The question is at which pressure the lattice parameter a of Si3N4 (Fd-3m) reaches 7.786 Å, within 0.003 Å. I answer it with RPBE calculations in SIESTA. My calculations are restricted to the settings 0, 1.5, 3, 4.5 and 6 GPa, so I cannot evaluate any value in between.

The first run, at 0 GPa, gives 7.826 Å. The last run left the value too high. Given that pressure usually shortens the lattice parameters, the next setting should be 3 GPa. With it I get 7.798 Å. From a straight line through the last two results, I expect the target near 4.3 GPa. At 4.5 GPa, the nearest setting I can use, the result is 7.785 Å. That meets the target of 7.786 Å within the tolerance, and the search ends after three runs.